The question here is at which pressure the lattice parameter b of MgSnO2 (Pm) comes to 3.4882 Å, to within 0.0100 Å. Calculations with PET-MAD-S 1.6+D3(BJ) in UPET 0.3.1 are used to find it. Keep in mind that runs are possible at 0, 2.5, 5 and 7.5 GPa and at no other settings.

A first run at 5 GPa gives a value of 3.3420 Å. We know that pressure usually shortens the lattice parameters. With the current value too low, this points to 2.5 GPa as the next setting, and the run there gives 3.4054 Å.

By a linear estimate through the last two runs, the target lies near -0.8 GPa. The run at 0 GPa, the nearest available setting, gives 3.4891 Å. This is within the tolerance, so the search ends here.

Let us collect the runs from this section in one table, keeping the order in which they were done.

| pressure (GPa) | b (Å) |
|---|---|
| 5 | 3.3420 |
| 2.5 | 3.4054 |
| 0 | 3.4891 |